Finding a target mean nearest-neighbour distance among crystals that contain phosphorus

We search among 8 crystals that contain phosphorus for one with a mean nearest-neighbour distance of 2.3677 Å within 0.0090 Å, computing one candidate after the other with PBE+D3 in CP2K. We start from the known mean atomic mass of all candidates:

| candidate | structure | mean atomic mass (u) |
|---|---|---|
| CdSnAsP | R3m | 84.25 |
| Ga5Sb4P | R3m | 86.66 |
| Al2GaAs2P | Cm | 50.75 |
| AlGa2P3 | P3m1 | 43.23 |
| BP | rock salt | 20.89 |
| AlIn2AsP2 | I-4m2 | 65.58 |
| SrPbPI | Pmm2 | 113.17 |
| AlIn2AsP2 | Cm | 65.58 |

Earlier results on crystals that contain phosphorus guide the search. In that group, crystals whose mean atomic mass is higher mostly have a larger mean nearest-neighbour distance. We start with SrPbPI, which gives 2.8948 Å. Since the value is too high, we choose AlGa2P3, with a lower mean atomic mass of 43.23 u, and obtain 2.3707 Å. The result satisfies the target 2.3677 Å, so the search ends here. It takes two runs.